Among 16 films with (010) faces, one with a work function of 4.682 eV ± 0.040 eV is to be found. PBE calculations in GPAW are made for one candidate at a time.

Values of mean nearest-neighbour distance, known for each candidate from previous calculations, are summarised in the following table.

<table>
<tr><th>candidate</th><th>crystal structure</th><th>film</th><th>mean nearest-neighbour distance (Å)</th></tr>
<tr><td>Te(010)</td><td>Pm-3m</td><td>6.8 Å</td><td>3.0749</td></tr>
<tr><td>CoSbS(010)</td><td>Pmn2_1</td><td>9.7 Å</td><td>2.3039</td></tr>
<tr><td>Ti2Ta3W5(010)</td><td>–</td><td>12 Å, Ti at the surface</td><td>2.7346</td></tr>
<tr><td>CoNiSiGe(010)</td><td>Pmn2_1</td><td>16.0 Å</td><td>2.3184</td></tr>
<tr><td>Ni2SiGe(010)</td><td>Pmn2_1</td><td>5.3 Å</td><td>2.3540</td></tr>
<tr><td>TiSi(010)</td><td>–</td><td>8 Å, Ti at the surface</td><td>2.6410</td></tr>
<tr><td>Nb2AsP(010)</td><td>Imm2</td><td>6.9 Å</td><td>2.5142</td></tr>
<tr><td>TiW5(010)</td><td>Cmmm</td><td>20.2 Å</td><td>2.7131</td></tr>
<tr><td>GaAlSb2(010)</td><td>Cm</td><td>11.0 Å</td><td>2.7799</td></tr>
<tr><td>MoGeO4(010)</td><td>Cmmm</td><td>13.4 Å</td><td>1.9120</td></tr>
<tr><td>TaNb5P6(010)</td><td>Imm2</td><td>15.1 Å</td><td>2.4990</td></tr>
<tr><td>PdPtSi2(010)</td><td>Pmc2_1</td><td>18.2 Å</td><td>2.4321</td></tr>
<tr><td>NiSi(010)</td><td>Pmmn</td><td>9.9 Å</td><td>2.3283</td></tr>
<tr><td>InSn(010)</td><td>C2/m</td><td>8.5 Å</td><td>3.0453</td></tr>
<tr><td>AuPdSn8(010)</td><td>C222</td><td>11.8 Å</td><td>2.8096</td></tr>
<tr><td>Al3Co2Ag2(010)</td><td>Cm</td><td>5.7 Å</td><td>2.4455</td></tr>
</table>

The candidates were chosen with the help of a trend seen in earlier results for films with (010) faces: where the mean nearest-neighbour distance is larger, the work function is mostly smaller.

1. The first candidate is AuPdSn8(010), for which 4.006 eV is obtained.
2. Since the value is too low, a smaller mean nearest-neighbour distance is looked for. NiSi(010) (2.3283 Å) is chosen and gives 4.886 eV.
3. The linear estimate from the last two results is a mean nearest-neighbour distance of about 2.4399 Å. The remaining candidate nearest to that is Al3Co2Ag2(010), at 2.4455 Å, and it gave 4.109 eV.
4. Following a straight line through the last two results, a mean nearest-neighbour distance of about 2.3591 Å should fit. Ni2SiGe(010), with 2.3540 Å, is the nearest remaining and gives 4.685 eV.

The target of 4.682 eV is met by Ni2SiGe(010), with 4.685 eV. Four runs were needed.